### Search over pressure for a target mean nearest-neighbour distance in La2NiSnO6 (P4/mmm)

For La2NiSnO6 (P4/mmm) we set out to find the pressure at which its mean nearest-neighbour distance reaches 2.1249 Å, within 0.0020 Å, by calculation with MACE-MPA-0 in MACE. Our runs are restricted to 0, 3, 6, 9 and 12 GPa, which means any answer must come from among these points.

We began at 9 GPa and obtained 2.1046 Å. The value obtained so far was too low, and since pressure usually brings the atoms closer together, the search moved to 3 GPa, which gave 2.1249 Å. The run at 3 GPa gave 2.1249 Å, which satisfies the target of 2.1249 Å. In total the search took two runs.